A search of crystals that contain aluminium for a specified shear modulus

Among 11 crystals that contain aluminium, we look for a shear modulus of 66 GPa, within 3 GPa, by computing one candidate at a time with PBEsol in the unnamed plane-wave code.

The table below gives the formation energy of every candidate from earlier calculations.

```json
[
  {"candidate": "Li2VAlO4", "structure": "Pmmn", "formation energy (eV/atom)": -2.4015},
  {"candidate": "AlGaInAs3", "structure": "P6_3mc", "formation energy (eV/atom)": -0.2796},
  {"candidate": "Ti2AlCuO6", "structure": "R3", "formation energy (eV/atom)": -2.6349},
  {"candidate": "YAlO3", "structure": "Imma", "formation energy (eV/atom)": -3.4007},
  {"candidate": "ZrAl2PbO6", "structure": "P4/mmm", "formation energy (eV/atom)": -2.5832},
  {"candidate": "AlGa2Sb2As", "structure": "Imm2", "formation energy (eV/atom)": -0.1892},
  {"candidate": "Na2Al3AgO6", "structure": "C2/c", "formation energy (eV/atom)": -2.3340},
  {"candidate": "TiAlNiCu", "structure": "F-43m", "formation energy (eV/atom)": -0.4989},
  {"candidate": "Al3CoRh", "structure": "P3m1", "formation energy (eV/atom)": -0.6165},
  {"candidate": "AlGaIn2Sb3As", "structure": "Cm", "formation energy (eV/atom)": -0.1277},
  {"candidate": "AlIn3Se4", "structure": "Pm-3m", "formation energy (eV/atom)": -0.3987}
]
```

The choice of candidates follows a trend seen in earlier results for crystals that contain aluminium. In these, a higher formation energy usually comes with a lower shear modulus.

Our first calculation, for Na2Al3AgO6, gives 71 GPa. To bring the value down, we move to Al3CoRh, which has a higher formation energy (-0.6165 eV/atom). Its result is 72 GPa. The result for Al3CoRh moves away from the target, against the rule of thumb, so the formation energy is not all that counts. We continue the search. Since the result is too high, the next candidate has a higher formation energy. TiAlNiCu (-0.4989 eV/atom) gives 68 GPa. This crystal fulfils the criterion, which concludes the search.